Which of 9 crystals that contain selenium has a bulk modulus of 96.2 GPa, within 2.0 GPa? To answer this, the bulk modulus was calculated for one candidate at a time with PBEsol+D3 in GPAW. Earlier calculations provide the volume per atom of each candidate, as given in the table below.

```
candidate           volume per atom (Å³)
BeSe (wurtzite)                    16.67
BeSe (NiAs type)                   14.22
Cd3Te2Se (I-4m2)                   30.82
BeSe (rock salt)                   14.21
GeSeS (P3m1)                       20.10
BeSe (zinc blende)                 16.65
Zn3Te2Se (I-4m2)                   25.20
Ba4SeS3 (Pm-3m)                    32.27
Mg3ZnSe4 (P-43m)                   24.46
```

Earlier results for crystals that contain selenium show that those with a larger volume per atom mostly have a lower bulk modulus. This trend guided the choice of candidates.

First in line is GeSeS, yielding 41.3 GPa.

Below target. Next is BeSe (rock salt), chosen for its smaller volume per atom (14.21 Å³), with the result 97.0 GPa.

This matches 96.2 GPa within the tolerance, and the search ends with this crystal.